The task is to pick, from 12 crystals of two elements, a crystal with a density of 2.8 g/cm³ within 0.7 g/cm³. We calculate the density with PBEsol in Quantum ESPRESSO, one candidate at a time. The following table gives the known mean atomic mass for every candidate.

```
candidate           mean atomic mass (u)
CaN2 (I4/mmm)                         23
NiO (P6_3/mmc)                        37
Co2Ni (P4/nmm)                        59
B2O3 (P3_121)                         14
La2Sb (I4/mmm)                       133
Au3Pt (Cu3Au type)                   196
PtIr (WC type)                       194
HfAl3 (I4/mmm)                        65
InMo (CsCl type)                     105
NbW3 (Fm-3m)                         161
CoSi (P6_3/mmc)                       44
WP (zinc blende)                     107
```

For crystals of two elements, a higher mean atomic mass mostly goes with a higher density, as earlier results show. We use this to choose among the candidates. A first calculation for NbW3 yields a density of 16.7 g/cm³. The result is too high. Following the rule of thumb, we pick CaN2, which has a lower mean atomic mass of 23 u, and obtain 3.0 g/cm³. This is the crystal that was sought, so the search ends here.